Among 15 films with (010) faces that contain tungsten, the aim was a density of states near the Fermi level of 0.86 states/eV per atom to within 0.03 states/eV per atom. Each candidate was calculated in turn with PBEsol in VASP. From earlier calculations, the candidates had the following values of mean nearest-neighbour distance:

```
candidate       crystal structure    film  mean nearest-neighbour distance (Å)
TaWMo3(010)                    Cm   4.5 Å                                2.551
TaW(010)                     Cmmm   6.9 Å                                2.733
TaWSi2Ge2(010)               Amm2   9.3 Å                                2.590
Ta2WMo(010)                  Immm   9.2 Å                                2.714
TiWO4(010)                   Cmmm  13.7 Å                                1.945
RuWP2(010)                 Pmn2_1  17.4 Å                                2.414
TaW2Mo3(010)                 Cmm2   4.5 Å                                2.572
Ta2W3Mo(010)                 Cmm2   4.5 Å                                2.604
TiAl4W(010)                  Amm2   7.6 Å                                2.670
Ta2WCN2(010)                 Amm2   7.3 Å                                2.128
AgW3(010)                    Immm   8.8 Å                                2.650
NbWO4(010)                   Cmmm   7.0 Å                                1.949
TaNbW2Si8(010)               Cmm2   8.0 Å                                2.530
W6C5(010)                    C2/m   9.1 Å                                2.106
ZrWSi(010)                   Ima2   6.2 Å                                2.509
```

Among films with (010) faces that contain tungsten, earlier results had shown that the density of states near the Fermi level was mostly higher where the mean nearest-neighbour distance was larger. We used this to pick candidates. First, TaNbW2Si8(010) was calculated and gave 0.51 states/eV per atom. To bring the value up, we picked Ta2WMo(010), with a larger mean nearest-neighbour distance of 2.714 Å, and obtained 0.77 states/eV per atom. Since the result was too low, we chose TaW(010), with a larger mean nearest-neighbour distance of 2.733 Å. It gave 0.86 states/eV per atom. This was the crystal being looked for, and the search ended there.